This page tracks a search among 16 crystals of space group Pmm2. The goal is a formation energy of -0.51 eV/atom, give or take 0.10 eV/atom. Candidates are calculated one by one with PBE in SIESTA.

The mean atomic mass is already known for every candidate. It is listed below.

| candidate | mean atomic mass (u) |
|---|---|
| ZrHf3Si4 | 92.38 |
| Zr2HfGeO8 | 46.80 |
| Ba2ZrTiO6 | 50.97 |
| InCuAg5Sn | 104.55 |
| ZnHgTeSe | 118.14 |
| AuSn2PO6 | 56.14 |
| NiCuSnBi | 112.48 |
| Zr3HfS8 | 59.05 |
| Al2GaInN4 | 36.82 |
| Zn3Ag3Sn2 | 94.65 |
| Pb2SeS | 131.36 |
| CaCdPCl | 54.73 |
| Ba2In2O5 | 64.92 |
| InAgAu2 | 154.16 |
| Ta5NbHgSn | 164.62 |
| InBAsP | 57.88 |

The choice is guided by earlier results for crystals of space group Pmm2. They show that a higher mean atomic mass mostly comes with a higher formation energy. The first candidate is Zr3HfS8. Its formation energy comes out as -1.44 eV/atom. Too low. We move to a higher mean atomic mass and try Zn3Ag3Sn2 (94.65 u). The result is 0.05 eV/atom. A linear estimate from the last two points suggests a mean atomic mass near 81.27 u. The closest remaining crystal is ZrHf3Si4, at 92.38 u. The result is -0.49 eV/atom. This is the crystal the search was after. It took three runs to find it.